Finding the share of S replaced by Se that gives MgS (rock salt) the band gap we want

The question was at which share of S replaced by Se the band gap of MgS (rock salt) reaches 3.5 eV, within 0.1 eV. I answered it with r2SCAN+D3(BJ)-ATM calculations in the unnamed plane-wave code. The setup allows runs at 0, 50, 75 and 100 %, but not at any other setting.

First I tried 75 % and got 2.6 eV. The value was below the target, so I added a run at 100 % to see the direction. That gave 2.5 eV. Wrong direction. Going to the other side, at 50 %, gave 2.9 eV. Since the last step moved toward the target without reaching it, I continued to 0 % and got 3.5 eV. With that, the target of 3.5 eV is met within the tolerance, and the search is done.